Comparing films with (100) faces against a target electron affinity

The aim is to find, among 12 films with (100) faces, a crystal with an electron affinity of 2.506 eV within 0.050 eV. Candidates are calculated one after another with PBE in GPAW 26.7.0.

For each candidate, the mean nearest-neighbour distance is already available from earlier calculations.

```
candidate,crystal structure,film,mean nearest-neighbour distance (Å)
Na3AsSe4(100),P-42_1c,14.8 Å,2.5983
PdSeS(100),Pca2_1,5.8 Å,2.2849
CdPb2As2(100),Cmc2_1,6.7 Å,2.7581
Cd2SnTe3(100),I4/mmm,4.4 Å,2.8561
BaBrCl(100),P4/nmm,12.3 Å,3.1129
MnCdTe2(100),Pmn2_1,4.6 Å,2.7010
In3AsP2(100),I-4m2,4.3 Å,2.5315
LiP5(100),Pna2_1,10.5 Å,2.2755
Cd5Te2Se3(100),Imm2,9.0 Å,2.6668
Sn3TeSe2(100),Immm,8.7 Å,2.8412
GeSnO4(100),P-42_1m,7.0 Å,1.9117
TlBiSeS(100),C2/m,22.6 Å,2.9466
```

The choice here is guided by earlier results for films with (100) faces: a larger mean nearest-neighbour distance mostly comes with a smaller electron affinity.

First in line is Cd5Te2Se3(100), with a calculated value of 4.189 eV.

The result lies above the target. The next candidate therefore has a larger mean nearest-neighbour distance: BaBrCl(100), at 3.1129 Å, which gives 2.511 eV.

That matches the target of 2.506 eV, so this is the crystal that was sought.